The aim here is to find at which pressure the lattice parameter a of Ga2SbAs (P-4m2) comes to 5.214 Å, within 0.006 Å. I answer this with PET-OMAD-S calculations in UPET 0.3.1. Calculations can be carried out only at the following settings: 0, 1, 2 and 3 GPa.

The initial calculation at 0 GPa resulted in 5.250 Å. It is known that pressure usually shortens the lattice parameters. As my value so far was too high, I moved to 2 GPa, where the calculation gave 5.196 Å. The last two runs, joined by a straight line, point to about 1.3 GPa. At 1 GPa, the closest available setting, I obtained 5.224 Å. Neither 1 GPa nor 2 GPa brought the result within the tolerance, although these adjacent settings bracket the target of 5.214 Å. The best of the two is 1 GPa, at 5.224 Å. By linear interpolation, the target would be met at approximately 1.4 GPa.

The complete sequence of runs described above is listed in the following table.

<table>
<tr><th>pressure (GPa)</th><th>a (Å)</th></tr>
<tr><td>0</td><td>5.250</td></tr>
<tr><td>2</td><td>5.196</td></tr>
<tr><td>1</td><td>5.224</td></tr>
</table>